# Target density of LiBeP (P4/nmm): determination of the share of Li replaced by Ag

The share of Li replaced by Ag is sought at which LiBeP (P4/nmm) has a density of 4.4 g/cm³ within 0.2 g/cm³. Each run is a PET-OMat-S calculation in UPET. Settings other than 0, 25, 50, 75 and 100 % are not available.

First run: 50 %, with 3.9 g/cm³.

This is too low, and one run does not show which way to go, so a second run follows at 100 %. It gives 5.6 g/cm³.

A linear estimate from the last two runs puts the target near 65 %. The closest setting available is 75 %, which gives 4.8 g/cm³.

The search ends without a match. Settings 50 % and 75 % are neighbours whose results bracket 4.4 g/cm³, yet both fall outside the tolerance. Closest is 75 %, at 4.8 g/cm³, and a straight line between the two results meets the target near 64 %.